### How the mean nearest-neighbour distance of SrAlGe (P-6m2) depends on thickness of a film with (11-20) faces

The question is at which thickness of a film with (11-20) faces the mean nearest-neighbour distance of SrAlGe (P-6m2) reaches 2.7267 Å, within 0.0020 Å. I answered it with PBEsol calculations in the unnamed code. The settings available to me are 6.4, 8.6, 10.7 and 12.9 Å, and nothing in between.

At 12.9 Å, the first result is 2.7660 Å. Since the first run already used a setting at the end of the range, there was nowhere to go but back. Its value had been too high. I moved to 8.6 Å. That run gives 2.7506 Å. The direction was right, the distance too short. The next run, at 6.4 Å, gives 2.7259 Å. That result meets the target within the tolerance. No further runs are needed.

For reference, this is the full list of runs in order.

| thickness (Å) | mean nearest-neighbour distance (Å) |
|---|---|
| 12.9 | 2.7660 |
| 8.6 | 2.7506 |
| 6.4 | 2.7259 |